## Search among crystals of four elements for a specified mean nearest-neighbour distance

Among 12 crystals of four elements, a crystal with a mean nearest-neighbour distance of 2.297 Å (tolerance 0.030 Å) is sought. Candidates are calculated one after the other with PBEsol using VASP 6.6.1. Known values of the mean atomic mass are given for all candidates in the following table.

```
candidate,mean atomic mass (u)
BaCaNb2O6 (Fm-3m),45.92
Zn4Te2SeS (R3m),78.47
Ba2WMoO8 (I-4),56.87
In4SeSO4 (P-6m2),63.43
ZnCu2SnO4 (P-3m1),46.90
Zr3Ti3Al2Ni (Amm2),58.88
Zr2TaSi3C6 (P3m1),43.31
BaSrZr2O6 (R3m),50.34
Al2Ga3Sb3N2 (Imm2),65.64
Ge4SnTe2Se3 (R3m),90.13
LaSc6AlN8 (C2/m),34.23
Mn2Cu2BiAs (P4mm),86.81
```

For crystals of four elements, a larger mean nearest-neighbour distance has mostly been found together with a higher mean atomic mass in earlier results, and candidates are chosen on this basis. Starting with Ge4SnTe2Se3, the result is 2.781 Å. Since the result is too high, a lower mean atomic mass is required. The candidate In4SeSO4 (63.43 u) gives 2.315 Å. The target, 2.297 Å, is met by this crystal, which is therefore the one sought.